# Determination of the strain along [0001] under uniaxial stress that sets the transverse strain of ZnBiF6 (R-3)

The aim is to find the strain along [0001] under uniaxial stress at which ZnBiF6 (R-3) has a transverse strain of 0.46 %, within 0.20 %. The transverse strain is calculated with PBEsol in VASP 6.6.1. For this search, runs are limited to -2.4, -1.2, +1.2 and +2.4 %.

Starting point: +1.2 %, with a result of −0.91 %. −2.4 % is chosen next because the value so far is too low and a crystal that is stretched in one direction usually shrinks across it. It gives 1.66 %.

Fitting a straight line to the last two results puts the target near −0.7 %. The run is made at −1.2 %, the nearest available setting, and gives 0.49 %. With this result inside the tolerance of the target, the search is complete.